Our aim is a band gap of 2.74 eV for ScInO3 (R3c), within 0.01 eV. The setting to vary is the biaxial strain in the (0001) plane, and each run is an LDA calculation in VASP. All calculations start from structures relaxed earlier with PBEsol. Runs can be done at -2, -1, 0, +1 and +2 %, but not at any setting in between or beyond.

At 0 %, the first result is 2.81 eV.

Since the result is too high and the direction is not yet known, we make a second run at +2 %. The result is 2.66 eV.

A straight line through the last two runs reaches the target at about +0.9 %. The nearest available setting is +1 %, which gives 2.74 eV.

That meets the target of 2.74 eV. The search is complete after three runs.

The runs discussed so far are summarised below in the order they were done.

```
strain (%)  band gap (eV)
0                    2.81
2                    2.66
1                    2.74
```